Searching among crystals of three elements for a particular shear modulus

Using SevenNet-l3i5 in SevenNet, I searched 10 crystals of three elements for a shear modulus of 70 GPa, within 2 GPa, one calculation at a time.

For each candidate, the mean nearest-neighbour distance is known from earlier calculations. Here are the values.

| candidate | mean nearest-neighbour distance (Å) |
|---|---|
| InAlN2 (P3m1) | 1.9737 |
| Si3SnO8 (Immm) | 1.8121 |
| Fe2Pd3Pt3 (P4mm) | 2.7243 |
| HfTiC2 (P3m1) | 2.1764 |
| MgZr2O5 (Cmcm) | 2.0528 |
| MgZn4O5 (Cm) | 1.9960 |
| In2BiSe4 (P4/nnc) | 2.6881 |
| CuAg5Sn2 (Pmm2) | 2.9086 |
| GaAuTe2 (P4/mmm) | 2.8773 |
| NaAgSe (P4/mmm) | 2.8538 |

Among crystals of three elements, earlier results suggest that a larger mean nearest-neighbour distance mostly goes with a lower shear modulus. That gave me a way to choose. The search opens with Si3SnO8, whose shear modulus turns out to be 136 GPa. Since the value is too high, I chose Fe2Pd3Pt3, with a mean nearest-neighbour distance of 2.7243 Å, which is larger. The result is 69 GPa. So this is the crystal the search was meant to find.